## Locating a crystal with a chosen substitution energy among antimony-doped crystals

We look for a crystal among 14 antimony-doped crystals whose substitution energy is 5.7 eV, to within 0.2 eV. Each candidate is calculated separately with SevenNet-l3i5, using SevenNet.

Earlier calculations already give the distance to the site's neighbours for every candidate. These values are collected in the following table.

```
candidate    crystal structure                      defect  mean distance to neighbours (Å)
Zn3CdSeS3                  R3m  Sb-doped, cell of 32 atoms                             2.70
BaCu2AsP                  I4mm  Sb-doped, cell of 25 atoms                             2.76
NiSi2                 fluorite  Sb-doped, cell of 24 atoms                             2.47
Si3N4                     P31c  Sb-doped, cell of 28 atoms                             2.00
Si3Ge4Sn                 P-43m  Sb-doped, cell of 32 atoms                             2.65
Ga3In3As2P4               P3m1  Sb-doped, cell of 36 atoms                             2.76
Cu2ZnSnS4                  I-4  Sb-doped, cell of 32 atoms                             2.54
Hg2SeS                    P3m1  Sb-doped, cell of 32 atoms                             2.77
ZnCd2HgTe4                P3m1  Sb-doped, cell of 32 atoms                             2.74
CdZnS2                    P3m1  Sb-doped, cell of 32 atoms                             2.66
Si2N2O                  Cmc2_1  Sb-doped, cell of 30 atoms                             2.03
CoSn2                   I4/mcm  Sb-doped, cell of 24 atoms                             3.17
MgO                  rock salt  Sb-doped, cell of 32 atoms                             2.32
ScAuSn            half-Heusler  Sb-doped, cell of 24 atoms                             2.84
```

Earlier results for antimony-doped crystals show that those with a larger distance to the site's neighbours mostly have a lower substitution energy. This guides the choice of the next candidate.

We begin with Sb-doped Si3Ge4Sn. Result: 0.5 eV. The result is below the target. We therefore choose a candidate with a smaller distance to the site's neighbours, namely Sb-doped Si3N4 (2.00 Å), and obtain 5.7 eV. This value matches the target of 5.7 eV, so the crystal is the one sought, and we stop here.